This search looks among 12 crystals that contain palladium for a Debye temperature of 352.18 K, within 8.00 K, calculating one candidate at a time with MEAM in LAMMPS. From earlier calculations, the volume per atom is known for every candidate:

| candidate | volume per atom (Å³) |
|---|---|
| Ni2Pd (P-3m1) | 12.480 |
| NiPd (P4/nmm) | 12.960 |
| Ni6Pd (Immm) | 11.579 |
| FePd (R-3m) | 13.685 |
| Co5Pd3 (Pm) | 12.598 |
| NiPd (P4/mmm) | 13.122 |
| Ni3Pd (Pmmn) | 12.077 |
| Co3Pd2 (C2/m) | 12.630 |
| Co3Pd2 (I4/mmm) | 12.546 |
| CuPd3 (Cu3Au type) | 13.797 |
| AlPd8 (I4/mmm) | 14.335 |
| Ni4Pd (R-3m) | 11.912 |

Among crystals that contain palladium, a larger volume per atom has mostly gone with a lower Debye temperature in earlier results. The search uses this as a guide.

First, Ni4Pd is calculated, giving 419.23 K.

Too high. Next comes Co5Pd3, whose volume per atom is larger at 12.598 Å³, and it gives 446.62 K.

With Co5Pd3, the result moved away from the target, against expectation from volume per atom. Other factors play a part, and the search goes on. Since the result is too high, FePd is chosen for its larger volume per atom (13.685 Å³). It gives 308.51 K.

The last two results, joined by a straight line, suggest a volume per atom near 13.341 Å³. Next is NiPd (P4/mmm) (13.122 Å³), the closest remaining, with 356.59 K.

This matches the target of 352.18 K within the tolerance, and after four runs the crystal sought has been found.